# Setting the thickness of a film with (001) faces to hit a target band gap for RbBr (rock salt)

To find the thickness of a film with (001) faces that gives RbBr (rock salt) a band gap of 4.250 eV (within 0.005 eV), I ran VASP with PBEsol at several settings. Keep in mind that the settings are limited to 6.8, 10.2, 13.6 and 17 Å.

I began with a run at 10.2 Å. It came out at 4.271 eV. The value was too high. With one point I didn't know the direction, so I tried 13.6 Å. That gave 4.252 eV. This lies within the tolerance of the target. The search took two runs.